Which of 11 crystals that contain iron has a degree of spin polarisation near the Fermi level of 33.99 %, within 3.00 %? I calculated the degree of spin polarisation near the Fermi level with LDA in CP2K, one candidate at a time.

For each candidate, the volume per atom is known from earlier calculations. Here are the values.

```
candidate	structure	volume per atom (Å³)
MnFe2Si	Heusler	10.274
FeCo	CsCl type	10.709
FeSi	P6/mmm	12.354
Mn5FeGe2	Amm2	11.106
FeAs	NiAs type	13.239
Fe3Ge2	P-6m2	12.664
FeNi	P4/mmm	10.475
TiFeO3	R3c	9.786
FeCuTeSe	Pmm2	20.432
AlFe3	Fm-3m	11.004
FeO	rock salt	9.212
```

For crystals that contain iron, earlier results show a clear tendency: a larger volume per atom mostly comes with a lower degree of spin polarisation near the Fermi level. I let this guide the choice.

The first candidate is FeSi, and its degree of spin polarisation near the Fermi level comes out as 61.43 %. Since the value is too high, I chose FeAs, with a volume per atom of 13.239 Å³, which is larger. The result is 36.93 %. This is the crystal I was looking for, and the search ends after two runs.